At which thickness of a hydrogen-capped film with (001) faces does the band gap of Ge (diamond) come to 1.68 eV, within 0.06 eV? We answer this with PBE calculations in GPAW. Calculations are available only at 5.8, 8.6, 11.5 and 14.4 Å.

The calculation at 14.4 Å, the starting point, gives 0.54 eV.

Because the first run, at the end of the range, produced a value below the target, the search continued on the only side left. The run at 11.5 Å gave 0.77 eV.

We continue in the same direction to 8.6 Å, since the previous step did not go far enough. This gives 1.07 eV.

The last step moved in the right direction but not far enough, so the next run is at 5.8 Å, further on. It gives 1.69 eV.

The result meets the target of 1.68 eV within the tolerance, ending the search after four runs.